The question addressed here is at which pressure the minimum direct gap of In2Se3 (P6_1) reaches 0.944 eV, within 0.007 eV, and it is answered by PBE calculations in GPAW 26.7.0. The crystal structures used in these calculations had previously been relaxed with LDA. Calculations are available only at 0, 0.5, 1, 1.5 and 2 GPa, so the answer can be given only in terms of these settings.

The search begins at 0.5 GPa, where the calculation yields 1.051 eV. With the value too high and only one point available, it is unclear which way the setting should move, so a further run is made at 1.5 GPa, where the result is 0.983 eV. A linear estimate from the two latest runs gives about 2.07 GPa for the target, and the nearest available setting, 2 GPa, produces 0.945 eV. This lies within the tolerance of the target, and the search therefore ends here.